# Finding the biaxial strain in the (0001) plane that gives Hf2Se3S (P3m1) a set band gap

Target: a band gap of 0.375 eV for Hf2Se3S (P3m1), within 0.030 eV. Calculations with rev-vdW-DF2 in CP2K search over biaxial strain in the (0001) plane. The structures used here were relaxed with r2SCAN+D3(BJ) in advance. Runs can be made at -3, -2, -1 and 0 % and at no other settings.

At 0 %, the result is 0.476 eV. The first run used the extreme setting and gave a value that is too high, so only settings on one side remain. The next is -1 %, which gives 0.321 eV. The search ends without a match. The target of 0.375 eV falls between the results for -1 % and 0 %, both outside tolerance. -1 % comes closest with 0.321 eV, and linear interpolation puts the target at about -0.7 %.